At which strain along [010] under uniaxial stress does the volume per atom of Cd6TeSe2S3 (Cm) reach 27.380 Å³, within 0.020 Å³? Calculations with Stillinger-Weber in LAMMPS answer this. Calculations are available only at the following settings: -0.8, 0, +0.8 and +1.6 %.

At 0 %, the result is 27.163 Å³. The value so far is too low. Since stretching a crystal usually gives it more volume, the next run moves to +0.8 %, which gives 27.273 Å³.

The linear estimate from the last two runs is about +1.58 %. We take +1.6 %, the nearest setting available, and obtain 27.382 Å³. With this value inside the tolerance, no further runs are needed.